The question is which biaxial strain in the (001) plane gives Si3GeO8 (Immm) a band gap of 5.52 eV, to within 0.03 eV, and it is answered by HSE06@PBE calculations in GPAW. All structures had been relaxed with PBEsol before the properties were calculated with a different method. Calculations are available only at -1.5, -0.75, 0, +0.75 and +1.5 %, so the answer has to be chosen from among these settings.

We begin at 0 % and obtain 5.87 eV.

Since the result is too high and a single point gives no direction, a second run at +1.5 % is needed. It yields 5.53 eV.

That is close enough to the target, and the search is complete after two runs.